# The Young's modulus of crystals of two elements: a targeted search

Aim of this experiment: find, among 11 crystals of two elements, one with a Young's modulus of 185 GPa (tolerance 10 GPa). Method: PET-MAD-S 1.6 in UPET, one candidate after the other.

Earlier calculations already give the volume per atom for every candidate. These values are collected in the following table.

<table>
<tr><th>candidate</th><th>structure</th><th>volume per atom (Å³)</th></tr>
<tr><td>Ge3N4</td><td>P31c</td><td>12.4</td></tr>
<tr><td>Hf8C5</td><td>R-3m</td><td>15.2</td></tr>
<tr><td>TaGe</td><td>I4_1md</td><td>17.7</td></tr>
<tr><td>Al2Sn</td><td>CdI2 type</td><td>19.9</td></tr>
<tr><td>WMo</td><td>CsCl type</td><td>15.9</td></tr>
<tr><td>SrB6</td><td>Pm-3m</td><td>10.5</td></tr>
<tr><td>AuSn3</td><td>Cu3Au type</td><td>23.9</td></tr>
<tr><td>Ga2Ru</td><td>P4/mmm</td><td>16.8</td></tr>
<tr><td>NbMo3</td><td>Immm</td><td>16.3</td></tr>
<tr><td>GeO2</td><td>Fd-3m</td><td>20.6</td></tr>
<tr><td>ZrOs</td><td>CsCl type</td><td>17.5</td></tr>
</table>

For crystals of two elements, earlier results indicate that the Young's modulus is mostly lower when the volume per atom is larger. The next candidate is chosen with this in mind.

The first candidate is Ge3N4. Its Young's modulus comes out as 248 GPa. The result is above the target. We therefore choose a candidate with a larger volume per atom, namely Hf8C5 (15.2 Å³), and obtain 278 GPa. Contrary to the rule of thumb, Hf8C5 took us further from the target. The volume per atom evidently does not decide everything, and the search goes on. We are above the target and go to a larger volume per atom: the calculation for Al2Sn, with a volume per atom of 19.9 Å³, yields 18 GPa. A straight line through the last two results puts the target at a volume per atom of about 16.9 Å³. Of the remaining candidates, Ga2Ru (16.8 Å³) comes nearest. It gives 182 GPa. That meets the target of 185 GPa, so the search stops with this crystal.